We want the pressure at which the mean nearest-neighbour distance of TiSi2 (Fddd) comes to 2.507 Å, give or take 0.003 Å. Calculations with PBEsol in VASP should tell us. The settings available for runs are 0, 4, 8, 12 and 16 GPa, and only those.

Starting point: 0 GPa, which gives 2.525 Å. So far the result is too high. We know that pressure usually brings the atoms closer together, so that points to 4 GPa as the next setting. It gives 2.507 Å. That result is within the tolerance, which wraps up the search after two runs.